### Target maximum zone-centre phonon frequency without LO shift in crystals that contain silver: candidate search

The question is which of 10 crystals that contain silver reaches a maximum zone-centre phonon frequency without LO shift of 408 cm⁻¹ within 10 cm⁻¹. Calculations with PBE in VASP 6.6.1 address one candidate at a time.

The table below lists the mean nearest-neighbour distance of every candidate, taken from earlier calculations.

| candidate | structure | mean nearest-neighbour distance (Å) |
|---|---|---|
| Ag4Br3Cl | Pm-3m | 2.8928 |
| LiAg2Sn | Heusler | 2.8944 |
| AlGaAg2S4 | I-4 | 2.3560 |
| MnAl2Ag | P4/mmm | 2.6364 |
| InCuAgPd | P3m1 | 2.7407 |
| GaAgTe2 | I-42d | 2.7108 |
| Ag4I3Cl | Pm-3m | 3.0210 |
| ZnAg3 | Cu3Au type | 2.8905 |
| Li2AgF3 | P6_3/mcm | 2.1259 |
| Ag3IBr2 | P-3m1 | 2.9590 |

Earlier results for crystals that contain silver show that those with a larger mean nearest-neighbour distance mostly have a lower maximum zone-centre phonon frequency without LO shift. This guides the choice of candidates.

1. The search begins with Ag3IBr2, which gives 115 cm⁻¹.
2. The value is too low. AlGaAg2S4, with a smaller mean nearest-neighbour distance of 2.3560 Å, comes next and gives 411 cm⁻¹.

This crystal is the one sought. Search complete.